Using PBEsol in Quantum ESPRESSO, we search for the pressure at which PdO (P4_2/mmc) has an elastic constant C12 of 132 GPa, to within 3 GPa. Calculations are available only at 0, 5, 10 and 15 GPa.

At 0 GPa, the first calculation yields 116 GPa.
Starting from an extreme setting, the first run fell short of the target. With one side of the range excluded, 10 GPa was chosen next and gave 151 GPa.
Drawing a straight line through the last two results gives about 4.6 GPa for the target. At 5 GPa, the nearest setting available, the result is 134 GPa.
The result meets the target of 132 GPa within the tolerance, ending the search after three runs.